This section searches 12 crystals of space group P6_3/mmc that contain niobium for one with a density of 2.780 g/cm³. A deviation of 0.200 g/cm³ is allowed. Each candidate is calculated separately with PBE in VASP 6.6.1. The mean atomic mass does not need to be calculated. The table lists it for every candidate.

```
candidate,mean atomic mass (u)
NbPbI,142.34
Nb3Si2O,58.48
Ca3Nb,53.29
Nb2W,123.22
NbSi,60.50
Nb2SnSe,95.87
Nb2B,65.54
Nb2O,67.27
NbTe3,118.93
NbI,109.90
Nb3Cd,97.78
Nb3C,72.68
```

The choice of candidate follows earlier results. For crystals of space group P6_3/mmc that contain niobium, the mean atomic mass and the density mostly rise together. The first candidate is Nb3Cd. Its density comes out as 8.669 g/cm³. Since the value is too high, the search moves to a lower mean atomic mass. The next candidate is Ca3Nb, with 53.29 u. It gives 2.804 g/cm³. This crystal meets the target. No further candidates need to be checked.